Using rev-vdW-DF2 in VASP, we determine at which pressure the density of FeWSeS3 (P3m1) comes to 6.72 g/cm³, within 0.01 g/cm³. For this question, results exist at 0, 0.5, 1 and 1.5 GPa only.

The first run, at 1 GPa, gives 6.66 g/cm³.
Because pressure raises the density, a result that is too low tells us which side to search on. The next run uses 1.5 GPa and gives 6.72 g/cm³.
That result is close enough to the target of 6.72 g/cm³, and no further runs are needed.